Which of 10 germanium-doped crystals that contain silicon had a change in volume per atom of 0.64 %, to within 0.03 %, was determined by calculating one candidate at a time with PBEsol in the unnamed code. The following table gives the distance to the site's neighbours of the candidates, as found in earlier calculations.

| candidate | crystal structure | defect | mean distance to neighbours (Å) |
|---|---|---|---|
| SiC2N4 | Pn-3m | Ge-doped, cell of 56 atoms | 1.628 |
| BeSiN2 | Pna2_1 | Ge-doped, cell of 32 atoms | 1.843 |
| TiTaSi4 | F222 | Ge-doped, cell of 36 atoms | 2.842 |
| CdAg2SiS4 | Pmn2_1 | Ge-doped, cell of 32 atoms | 2.236 |
| MoSi2 | I4/mmm | Ge-doped, cell of 27 atoms | 2.633 |
| ZrSiO4 | I4_1/a | Ge-doped, cell of 48 atoms | 1.761 |
| NiPdSi | Amm2 | Ge-doped, cell of 27 atoms | 2.453 |
| CoNiSi4 | P4/nmm | Ge-doped, cell of 48 atoms | 2.557 |
| Cr3Si | Pm-3n | Ge-doped, cell of 32 atoms | 2.523 |
| ZrHfSi2O8 | I-4m2 | Ge-doped, cell of 48 atoms | 1.738 |

The choice of candidates followed earlier results for germanium-doped crystals that contain silicon, in which a larger distance to the site's neighbours mostly came with a smaller change in volume per atom.

Calculation began with Ge-doped TiTaSi4, whose change in volume per atom came out at 0.46 %. The value lay below the target. Ge-doped MoSi2, with a smaller distance to the site's neighbours of 2.633 Å, was calculated next and gave 0.65 %. The result matched the target of 0.64 % within the tolerance, so this crystal was the one sought.